This section searches 10 crystals of space group Ibam that contain germanium for a net spin moment per atom of 1.464 μB, with a tolerance of 0.100 μB. The net spin moment per atom is calculated for each candidate in turn, with PBE+U in VASP 6.6.1.

The table below lists the volume per atom of every candidate, taken from earlier calculations.

| candidate | volume per atom (Å³) |
|---|---|
| Eu2Ru3Si3Ge2 | 17.84 |
| Eu2Co3Ge5 | 17.41 |
| Eu2Mn2RuGe5 | 18.96 |
| Gd2Ru3Ge5 | 18.08 |
| Gd2GeAs2 | 26.57 |
| Gd2Ni3Ge5 | 16.91 |
| Eu2GeP2 | 25.72 |
| Eu2Fe2CoGe5 | 17.62 |
| Gd2Co3Ge5 | 16.66 |
| Eu2Hg2RhGe5 | 22.78 |

The choice is guided by a trend seen in earlier results for crystals of space group Ibam that contain germanium: those with a larger volume per atom mostly show a larger net spin moment per atom.

1. The first candidate is Gd2Co3Ge5, with a net spin moment per atom of 1.363 μB.
2. Too low, so Gd2Ni3Ge5 is tried next, with a larger volume per atom of 16.91 Å³. Its result is 0.000 μB.
3. Contrary to the rule of thumb, Gd2Ni3Ge5 took the value further from the target. The volume per atom is evidently not the only factor, and the search goes on. To bring the value up, a crystal with a larger volume per atom is chosen: Eu2Mn2RuGe5, at 18.96 Å³. It gives 0.901 μB.
4. The value falls short of the target. Next is Eu2GeP2, which has a larger volume per atom (25.72 Å³), and it gives 2.861 μB.
5. Since the value is too high, the search turns to a smaller volume per atom, choosing Eu2Hg2RhGe5 (22.78 Å³). It gives 1.419 μB.

With this result the target is met, and the search among the crystals is complete.